This entry searches for the biaxial strain in the (110) plane at which MnSe (I-4m2) has a mean nearest-neighbour distance of 2.496 Å, within 0.001 Å. All runs use PBE in GPAW 26.7.0. Runs are available only at -3.6, -2.4, -1.2 and 0 %.

At 0 %, the first run gives 2.512 Å. So far the value is too high. The search moves to -1.2 % because stretching a crystal usually moves its atoms apart. Result: 2.507 Å.

A linear estimate from the last two runs puts the target at about -3.8 %. The next run is at -3.6 %, the nearest setting. Result: 2.496 Å. This meets the target of 2.496 Å. No further runs.